Which of 12 crystals of two elements has a density of 11.4 g/cm³, within 0.3 g/cm³? The density is calculated with PET-OMat-S in UPET, one candidate at a time.

Each candidate is listed with its mean atomic mass, which is known beforehand.

| candidate | mean atomic mass (u) |
|---|---|
| Fe7Pd (Cmmm) | 62 |
| MoN (NiAs type) | 55 |
| KC (I4_1/acd) | 26 |
| Mg3Cd (P6_3/mmc) | 46 |
| ScCo2 (cubic Laves) | 54 |
| Mg5In (P-62m) | 39 |
| SnC7 (Cm) | 25 |
| NiPd5 (P-3m1) | 98 |
| WC (P3m1) | 98 |
| LaB6 (Pm-3m) | 29 |
| Ti2Co (CdI2 type) | 52 |
| SiSn (CsCl type) | 73 |

For crystals of two elements, a higher density has mostly been found together with a higher mean atomic mass in earlier results, and candidates are chosen on this basis.

The first crystal calculated is Mg3Cd, with a density of 3.5 g/cm³. Since the result is too low, a higher mean atomic mass is required. The candidate NiPd5 (98 u) gives 11.2 g/cm³. This is the crystal that was sought, and the search ends after two runs.